Finding the biaxial strain in the (110) plane that gives HfO2 (P4_2/nmc) a chosen band gap

The biaxial strain in the (110) plane is varied until the band gap of HfO2 (P4_2/nmc) comes to 4.771 eV, within 0.010 eV. The runs use revPBE in Quantum ESPRESSO. Runs can only be done at -3, -2, -1 and 0 %.

The first setting is -2 %, and it gives 4.739 eV. The value is too low. With only one run the direction is unknown, so the next run is at -3 %. It gives 4.614 eV. The direction was wrong. Going to the other side, at -1 %, the calculation gives 4.805 eV. The target of 4.771 eV lies between the results for -2 % and -1 %, which are neighbouring settings. Neither result is within the tolerance. The closer one is -2 %, with 4.739 eV. A straight line between the two results reaches the target at about -1.5 %.